For Pt2Te2SeS (Pm), the density depends on biaxial strain in the (001) plane. Which value gives 9.28 g/cm³, within 0.03 g/cm³? r2SCAN+rVV10 calculations in VASP decide. Each run must use one of the listed settings. These are -2, -1, 0, +1 and +2 %.

First try: +1 %. This gives 9.41 g/cm³. We know that stretching a crystal usually lowers its density. The current value is too high. This points to +2 % as the next setting. The result is 9.29 g/cm³. This is within the tolerance. The search ends.